Find the biaxial strain in the (0001) plane for which the volume per atom of Ga2BAs3 (P3m1) equals 20.210 Å³, within 0.050 Å³. The calculations use MACE-MPA-0 and run in MACE 0.3.16. Only the following settings can be computed: -1, 0, +1 and +2 %.

Start with 0 %. The calculation returns 20.523 Å³. The value so far is too high. We know that stretching a crystal usually gives it more volume. So the next setting is -1 %, on the side this points to. It gives 20.227 Å³. This is within the tolerance, so the search ends.